The question is at which strain along [11-20] under uniaxial stress the volume per atom of IrRu5 (R32) reaches 13.92 Å³, within 0.01 Å³. Calculations with MACE-MPA-0 in MACE 0.3.16 are used to answer it. Calculations could be carried out only at the following settings: -3, -2, -1 and 0 %.

Starting at 0 %, the calculation yielded 13.97 Å³. Since the value so far is too high and stretching a crystal usually gives it more volume, the search continued with -2 %. This run gave 13.83 Å³. A linear estimate from the last two results places the target near -0.7 %. The run at -1 %, the closest setting available, gave 13.90 Å³. No available setting gives a result within the tolerance. The two settings on either side of the target of 13.92 Å³ are -1 % and 0 %, and the closer of them is -1 %, which gave 13.90 Å³. Linear interpolation between their results indicates a setting of about -0.7 %.

The table below records each of these runs in the sequence in which it was performed.

| strain (%) | volume per atom (Å³) |
|---|---|
| 0 | 13.97 |
| -2 | 13.83 |
| -1 | 13.90 |